Matching a required ionisation energy within a set of films that contain phosphorus

I ask which of 13 films that contain phosphorus has an ionisation energy of 5.236 eV, within 0.040 eV, and calculate the ionisation energy one candidate at a time with r2SCAN+D3(BJ) in VASP 6.6.1. The geometries come from an earlier relaxation with PBEsol, not from the method used for the properties.

The band gap of each candidate is known from earlier calculations and is listed in the table below.

| candidate | crystal structure | film | band gap (eV) |
|---|---|---|---|
| Al2SbP(11-20) | P3m1 | 8.2 Å | 1.490 |
| Sr2PH(11-20) | P3m1 | 8.8 Å | 1.610 |
| Cd4BiPCl2(11-20) | – | 9 Å, Bi at the surface | 0.995 |
| Cd4SbPCl2(11-20) | – | 9 Å, Sb at the surface | 1.080 |
| Al3As2P(11-20) | P3m1 | 4.0 Å | 2.339 |
| Al2Ga2InP5(100) | I-4m2 | 7.8 Å | 1.375 |
| Al2BAs2P(010) | – | 11 Å, P at the surface | 0.934 |
| Al6As5P(010) | Cm | 18.0 Å | 1.276 |
| In3SbP2(010) | Imm2 | 12.9 Å | 0.813 |
| Al2InAsP2(010) | Imm2 | 12.0 Å | 1.065 |
| Cd4AsPCl2(11-20) | – | 9 Å, As at the surface | 1.177 |
| Ag3SnP7(010) | P2_1/m | 11.0 Å | 0.236 |
| Ga3AsPN(010) | Cm | 3.7 Å | 2.355 |

Among films that contain phosphorus, a larger band gap has mostly gone with a higher ionisation energy in earlier results, and I rely on this to choose among the candidates.

The first candidate is Al2Ga2InP5(100), for which I obtain 5.573 eV.

The result exceeds the target. I therefore choose Al2InAsP2(010), whose band gap is smaller at 1.065 eV, and obtain 5.461 eV.

Following a straight line through the last two results, the target should lie near a band gap of 0.442 eV. The closest remaining candidate, Ag3SnP7(010) at 0.236 eV, gives 5.235 eV.

This crystal matches the target of 5.236 eV within the tolerance, so it is the one I was looking for. The search took three runs.